Using the unnamed code with PBEsol, we search for the biaxial strain in its plane that gives Nb2ReMoSeS7 (single layer) a density of states near the Fermi level of 0.367 states/eV per atom, accepting any result within 0.010 states/eV per atom of this value. The setup permits computations at -1.5, 0, +1.5 and +3 %, and no further settings are included in the series.

A first calculation at 0 % gives a value of 0.330 states/eV per atom. This value is too low, and since a single run does not show which way to go, a second run is made at -1.5 %. It gives 0.396 states/eV per atom. No available setting meets the tolerance. The target of 0.367 states/eV per atom lies between the results for the neighbouring settings -1.5 % and 0 %, but neither comes close enough. The closer of the two is -1.5 %, with 0.396 states/eV per atom, and a straight line between the two results reaches the target at about -0.8 %.